Which biaxial strain in the (0001) plane gives MgCdSiGeO6 (R3) a volume per atom of 10.708 Å³, within 0.020 Å³? Runs with MACE-MPA-0 in MACE settle it. The available settings are 0, +0.75, +1.5 and +2.25 %, and no others.

A first calculation at 0 % yields 10.361 Å³. The value so far is too low. Since stretching a crystal usually gives it more volume, the next setting is +0.75 %, which gives 10.473 Å³. The linear estimate from the last two runs is about +2.32 %, so the next run is at +2.25 %, the closest available setting: 10.700 Å³. That meets the target 10.708 Å³ within the tolerance. Search complete after three runs.